A search among crystals that contain rhenium for a prescribed density of states near the Fermi level

Objective: one of 10 crystals that contain rhenium with a density of states near the Fermi level of 0.35 states/eV per atom, to within 0.02 states/eV per atom. Method: SCAN in VASP, one candidate per run. Geometries were taken from a preceding PBEsol relaxation. For guidance, the already known mean atomic mass of the candidates is tabulated below.

```
candidate	structure	mean atomic mass (u)
Y2Re4SiGeC2	Amm2	104.74
ReSi	P2_13	107.15
Ba2ReWO6	Fm-3m	74.07
Ca2ReWO6	Fm-3m	54.62
AlRe2B2	Cmmm	84.20
ZnAlRe2	P4/mmm	116.20
Mn3In2Re3C2	P-4m2	97.71
Sr2ReWO6	Fm-3m	64.13
Pt2Re2SnSb	R3m	167.18
Re7W	Pmmm	185.91
```

The selection is guided by earlier results for crystals that contain rhenium: in these, mean atomic mass and density of states near the Fermi level mostly increase together.

1. Initial candidate: ReSi, with 0.61 states/eV per atom.
2. This is above the target, so the next candidate has a lower mean atomic mass: Ca2ReWO6, with a mean atomic mass of 54.62 u. It gives 0.30 states/eV per atom.
3. Assuming a straight line through the last two results, the target lies at a mean atomic mass of about 63.09 u. Sr2ReWO6 (64.13 u) is closest and yields 0.32 states/eV per atom.
4. From a linear fit to the last two results, the target corresponds to a mean atomic mass near 78.39 u. Ba2ReWO6, at 74.07 u, is calculated next: 0.35 states/eV per atom.

The crystal therefore matches the target of 0.35 states/eV per atom within tolerance, after four runs.